Calculations with PBE+D3 in GPAW 26.7.0 locate the pressure that brings the minimum direct gap of Si2GeN4 (Pm) to 4.07 eV, within 0.03 eV. The crystal structures were relaxed beforehand with PBE. Results are available solely for 0, 5, 10 and 20 GPa.

The first run, at 0 GPa, gives 3.61 eV. Since the result at the extreme setting was already too low, the search continues on the one remaining side with 5 GPa, which gives 3.86 eV. By a straight line through the two latest runs, the target lies at about 9.2 GPa, so 10 GPa is next, giving 4.08 eV. The result matches the target of 4.07 eV within the tolerance, so the search ends after three runs.

The following table lists all runs in chronological order.

| pressure (GPa) | minimum direct gap (eV) |
|---|---|
| 0 | 3.61 |
| 5 | 3.86 |
| 10 | 4.08 |